Which of 13 crystals of two elements has a minimum direct gap of 4.836 eV, within 0.200 eV? We calculate the minimum direct gap one candidate at a time with r2SCAN+D4 in VASP. Before these calculations, all structures had been relaxed with r2SCAN.

We already have the mean atomic mass for all candidates, as listed below.

| candidate | structure | mean atomic mass (u) |
|---|---|---|
| GaAs | wurtzite | 72.32 |
| SiO2 | I-42d | 20.03 |
| CaC2 | C2/m | 21.37 |
| CaC2 | R-3m | 21.37 |
| InN | rock salt | 64.41 |
| MgO | rock salt | 20.15 |
| RbBr | rock salt | 82.69 |
| BeF2 | P3_121 | 15.67 |
| Rb3Bi | Fm-3m | 116.35 |
| CdTe | wurtzite | 120.00 |
| BP | wurtzite | 20.89 |
| Cs3Bi | Fm-3m | 151.93 |
| Cu2S | Pn-3m | 53.05 |

Among crystals of two elements, a higher mean atomic mass has mostly gone with a smaller minimum direct gap in earlier results, which helps us decide what to try.

1. The first candidate is BeF2, with a minimum direct gap of 9.557 eV.
2. With the result above the target, the next choice is RbBr, which has a higher mean atomic mass of 82.69 u. Its result is 4.887 eV.

That matches the target of 4.836 eV, so this is the crystal we were looking for, found after two runs.